**Selecting a crystal by longitudinal speed of sound from among crystals that contain antimony**

Target: a longitudinal speed of sound of 4.347 km/s, within 0.060 km/s, among 9 crystals that contain antimony. Candidates are calculated sequentially with MACE-MPA-0 in MACE. For all candidates, the mean atomic mass is available in advance:

```
candidate      structure  mean atomic mass (u)
TiRuSb2O6           C2/m                    49
Y2BiSb            P4/mmm                   127
Nb2Cd3Sb4          P-43m                   112
GaInSb2           P4/mmm                   107
Y2ScSb3             Immm                    98
ScPdSb      half-Heusler                    91
Y3Sb2S             P-3m1                    90
Al4InSbAs4          Imm2                    64
In4Sb3As           P-43m                   112
```

The search draws on a trend seen in earlier results for crystals that contain antimony, where a higher mean atomic mass mostly comes with a lower longitudinal speed of sound.

First, Y3Sb2S is calculated, giving 4.516 km/s. As the value exceeds the target, a crystal with a higher mean atomic mass is chosen next. This is Y2ScSb3, at 98 u, and the result is 4.361 km/s. With this result inside the tolerance, the crystal sought has been found.